### The band gap of Na3Sb (P6_3/mmc) as a function of thickness of a film with (0001) faces

The target is a band gap of 0.55 eV for Na3Sb (P6_3/mmc), within 0.01 eV. We calculate with PBEsol in GPAW to locate the thickness of a film with (0001) faces that gives it. A relaxation with r2SCAN precedes these calculations and fixes the structures. Runs are available at 4.8, 9.5, 14.3 and 19.1 Å and at no other setting.

We start at 9.5 Å and obtain 0.60 eV.

The result is too high. One point does not fix the direction, so we test 14.3 Å, which yields 0.55 eV. This is within the tolerance, so the search ends.